Finding the share of Al replaced by Sn that gives Al2Cu (I4/mcm) a chosen mean nearest-neighbour distance

I want to find the share of Al replaced by Sn at which Al2Cu (I4/mcm) has a mean nearest-neighbour distance of 2.845 Å, within 0.020 Å. For this I use PET-OMat-S in UPET 0.3.1. Runs are possible at 0, 25, 50, 75 and 100 %, and at no other settings.

I begin at 75 %, which gives 2.763 Å.

The result lies below the target, and a second run is needed to find the direction. At 100 % it comes out at 2.847 Å.

That is within the tolerance, so I stop here.